### Control of strain normal to the plane in MgF2 (rutile) by biaxial strain in the (001) plane

We seek the biaxial strain in the (001) plane for which the calculated strain normal to the plane of MgF2 (rutile) equals 0.665 % within 0.060 %. All runs use PBEsol in VASP. The admissible settings are -1, -0.5, +0.5 and +1 %, and no values between them are computed.

The search starts at +0.5 %. The result there is -0.314 %. The current value is too low, and a crystal that is stretched in a plane usually gets thinner across it. Accordingly, -1 % is chosen next. It gives 0.663 %. With 0.663 % at -1 %, the target of 0.665 % is met. In all, two runs were made.